Here it is shown how one of 10 crystals that contain cobalt can be found with a net spin moment per atom within 0.04 μB of 0.76 μB. Each calculation is made with PW91 in VASP 6.6.1 and covers a single candidate.

Earlier calculations have provided the density of states near the Fermi level of all candidates. They are collected in the following table.

| candidate | structure | DOS within 0.2 eV of the Fermi level (states/eV per atom) |
|---|---|---|
| VCo2Sn | Heusler | 1.083 |
| HfCo | CsCl type | 1.021 |
| CoPt | CsCl type | 1.774 |
| CaCoO2 | P4/mmm | 0.807 |
| Co3Pd | P4/mmm | 1.220 |
| MnAl2Co | P4/mmm | 0.664 |
| TiAlCo2 | P4/mmm | 0.657 |
| VCo2Si | Heusler | 1.068 |
| CoRh | CsCl type | 1.616 |
| CoRh | R-3m | 1.583 |

In earlier results for crystals that contain cobalt, crystals with a higher density of states near the Fermi level mostly showed a larger net spin moment per atom. Candidates are therefore picked with this trend in mind.

The calculation is first made for VCo2Si, giving 0.67 μB.

A higher density of states near the Fermi level should bring the value up, so VCo2Sn is chosen, with 1.083 states/eV per atom. Its result is 0.74 μB.

Since the result is close enough to the target, 0.76 μB, this crystal is taken as the answer.